Choosing the pressure for a set mean nearest-neighbour distance in PdTe2 (CdI2 type)

The question is which pressure brings the mean nearest-neighbour distance of PdTe2 (CdI2 type) to 2.6906 Å within 0.0006 Å. It is answered by runs with PBEsol in VASP. Results can be obtained at 0, 0.5, 1 and 2 GPa only.

At 0 GPa, the first calculation gives 2.6971 Å. So far the value is too high. It is known that pressure usually brings the atoms closer together. This points to 0.5 GPa as the next setting. The result is 2.6939 Å. A linear estimate from the last two runs puts the target at about 1.02 GPa. The closest setting on offer is 1 GPa. It gives 2.6909 Å. This matches the target of 2.6906 Å within the tolerance. The search stops here.